## Matching a set value of volume per atom in a screen of crystals of space group Fmmm

It was to be determined which of 10 crystals of space group Fmmm has a volume per atom of 11.596 Å³ within 0.010 Å³. Candidates were calculated one after the other using LAMMPS at the MEAM level.

The mean atomic mass was available for every candidate in advance and is tabulated below.

| candidate | mean atomic mass (u) |
|---|---|
| Fe3Co2 | 57.08 |
| Mn5Fe4Co6Ni | 56.90 |
| MnFe4Co6Ni5 | 57.84 |
| FeNi | 57.27 |
| FeCo7Ni8 | 58.62 |
| Mn2Fe3Ni7 | 57.36 |
| Fe2Co | 56.87 |
| MnFe2Co2 | 56.90 |
| Fe4Co | 56.46 |
| MnFe2 | 55.54 |

In earlier results for crystals of space group Fmmm, candidates with a higher mean atomic mass mostly showed a smaller volume per atom. The search is directed accordingly.

1. Fe2Co was calculated first, yielding a volume per atom of 11.505 Å³.
2. Since the last result was too low, a candidate with a lower mean atomic mass was taken. For Fe4Co (56.46 u), 11.601 Å³ was obtained.

The target of 11.596 Å³ is thus met within the tolerance, and the search is concluded after two runs.